Among 10 crystals that contain carbon, I looked for one with a minimum direct gap of 0.9 eV to within 0.1 eV, running PBE+D3 in VASP on one candidate after the other. The mean atomic mass is already known for every candidate and is listed below.

```
candidate          mean atomic mass (u)
KC (I4_1/acd)                      25.6
SnC (zinc blende)                  65.4
KC (Immm)                          25.6
SnH5CBr3N2 (Amm2)                  33.6
SiC (wurtzite)                     20.0
LiC (Immm)                          9.5
SnH5CN2Cl3 (Amm2)                  22.5
SnH5CI3N2 (Amm2)                   45.4
SiC (zinc blende)                  20.0
SiC (P6_3mc)                       20.0
```

For crystals that contain carbon, earlier results link a higher mean atomic mass to a smaller minimum direct gap in most cases. This is used to pick the next candidate.

The search begins with SnC, which gives 0.7 eV. The last result lies below the target. Going to a lower mean atomic mass, the choice is SnH5CI3N2 with 45.4 u, giving 0.6 eV. SnH5CI3N2 broke the rule of thumb and moved the result away from the target, so more than the mean atomic mass is involved. The search continues. To bring the value up, the next candidate has a lower mean atomic mass: SnH5CBr3N2 (33.6 u). The result is 0.8 eV. That is within the tolerance, so this crystal is the one being looked for.